What shear strain between [100] and [001] gives Ga4P3N (P-4m2) the band gap we want?

The aim is to find the shear strain between [100] and [001] that gives Ga4P3N (P-4m2) a band gap of 0.790 eV, within 0.006 eV. This is worked out with a series of calculations using r2SCAN in the unnamed plane-wave code. Runs are possible at 0, +2.25, +4.5 and +6.75 %, and at no other settings.

To begin with, a run at 0 % gives 0.906 eV. The opening run sat at one end of the range of settings, and its value was too high. With only one direction left to explore, we move to +4.5 %, which produces 0.846 eV. Drawing a straight line through the last two results puts the target near +8.7 %. We take +6.75 %, the closest setting on offer, and get 0.787 eV. This is close enough to the target of 0.790 eV, and the search stops.